Which of 11 crystals that contain copper had a density of 9.8 g/cm³, within 0.3 g/cm³? To find out, we calculated the density of one candidate at a time, using PW91 in SIESTA.

For every candidate, the mean atomic mass was known in advance. It is given in the table below.

| candidate | structure | mean atomic mass (u) |
|---|---|---|
| ZnCu2SnSe2S2 | C2 | 66.7 |
| NiCu | P4/mmm | 61.1 |
| Ga4NiCu4Pd | P4mm | 69.8 |
| Ta2Cu | P4/mmm | 141.8 |
| TiCu9Pt2 | P4/mmm | 84.2 |
| Ni4CuPdSn2 | R-3m | 80.3 |
| Co3Cu3Sn2 | R-3m | 75.6 |
| InCuO | Cmme | 64.8 |
| CoCu9Pt2 | P4/mmm | 85.1 |
| NiCuPdSn | F-43m | 86.8 |
| AlCuTe2 | I-42d | 86.4 |

Our choice was guided by earlier results for crystals that contain copper. In those, a higher mean atomic mass had mostly come with a higher density.

The search started with ZnCu2SnSe2S2. The calculation gave 5.0 g/cm³. The last value was too low, so we looked for a higher mean atomic mass. With 86.8 u, NiCuPdSn fit, and it gave 9.7 g/cm³. With 9.7 g/cm³, NiCuPdSn reached the target, so we stopped after two runs.